## Looking for the right mean nearest-neighbour distance among crystals that contain vanadium

Here we search for a mean nearest-neighbour distance of 2.1757 Å, within 0.0300 Å, among 10 crystals that contain vanadium. Candidates are calculated one at a time with PBE in VASP 6.6.1.

For every candidate, the mean atomic mass is known in advance. Here are the values:

| candidate | structure | mean atomic mass (u) |
|---|---|---|
| V2Cd2O7 | C2/m | 40 |
| Ta2VMn | P2/m | 117 |
| Ti3VO8 | C2/m | 27 |
| VMoAs2 | P-6m2 | 74 |
| NbVSiC | P4/mmm | 46 |
| VSiC2 | P6_3mc | 26 |
| Hf2VWO8 | C2/m | 60 |
| Hf2TiVO8 | P-42m | 49 |
| HfVGe2 | R-3m | 94 |
| Ta3VP4 | Pmm2 | 90 |

To choose the next candidate, we use a trend seen in earlier results for crystals that contain vanadium: those with a higher mean atomic mass mostly have a larger mean nearest-neighbour distance.

Starting with V2Cd2O7, we get a mean nearest-neighbour distance of 1.8213 Å. The value is too low, so we choose VMoAs2, which has a higher mean atomic mass of 74 u. The calculation gives 2.5375 Å. A straight line through the last two results puts the target at a mean atomic mass of about 57 u. Of the remaining candidates, Hf2VWO8 (60 u) comes nearest, and it gives 2.0021 Å. This is where the search stops without a match. Going by the results so far and the rule we used to pick candidates, the crystal we want should have a mean atomic mass between 60 u and 74 u. None of the untried candidates falls in that window. The closest we got was Hf2VWO8, with 2.0021 Å.